This entry searches for the biaxial strain in the (100) plane at which ZrTiSi2 (P2_1/m) has an in-plane stress of 2.1 GPa, within 0.3 GPa. All runs use PBE in VASP 6.6.1. Runs are available only at -1, -0.5, +0.5 and +1 %.

First run: +0.5 %, giving 1.5 GPa. The value so far is too low. Since more stretching needs more tensile stress, the next setting is +1 %. It gives 2.9 GPa. The search ends without a match. +0.5 % and +1 % are neighbours, and 2.1 GPa falls between their results. Neither is close enough. Closest: +0.5 % at 1.5 GPa. Linear interpolation puts the target near +0.71 %.